From 12 crystals of space group Imm2, a crystal with a mean nearest-neighbour distance of 2.1912 Å, within 0.0200 Å, was sought. Each candidate was calculated individually with rev-vdW-DF2 in CP2K.

Known values of the mean atomic mass for all candidates were as follows.

```
candidate  mean atomic mass (u)
NiCuRu                     74.4
GaSbTe2Se                 105.1
Ga3SbAs2                   80.1
ZrHf4C4N                   86.7
TaW3Se2S6                  90.2
ReMo3S8                    60.9
TiTaVB3                    52.0
Al3SbAs2                   58.8
In3SbAs2                  102.7
Ta2WMoSe8                 106.1
WMo3Te8                   124.4
TiTaVC3                    52.6
```

Candidates were selected using the trend found earlier for crystals of space group Imm2: a higher mean atomic mass mostly came with a larger mean nearest-neighbour distance.

A first calculation for TaW3Se2S6 yielded a mean nearest-neighbour distance of 2.4475 Å. As the last result was too high, the search moved to a lower mean atomic mass and took Al3SbAs2 (58.8 u), giving 2.5135 Å. Contrary to the expected trend, Al3SbAs2 gave a value further from the target, which showed that the mean atomic mass was not the sole factor. The search was continued. As the last result was too high, the search moved to a lower mean atomic mass and took TiTaVB3 (52.0 u), giving 2.1983 Å. This crystal met the requirement, and the search ended after three runs.